This search asks at which isotropic strain WSe2 (P6_3/mmc) reaches a pressure of 7.22 GPa, within 0.40 GPa. The unnamed code with PBEsol supplies the values. The available runs use -3, -2.4, -1.8, -1.2 and -0.6 %, and nothing lies in between.

Starting at -1.2 %, we find 3.21 GPa. At this point the value is too low. The next run uses -2.4 %, because compressing the lattice raises the pressure, and it gives 7.15 GPa. With this value inside the tolerance, no further run is needed.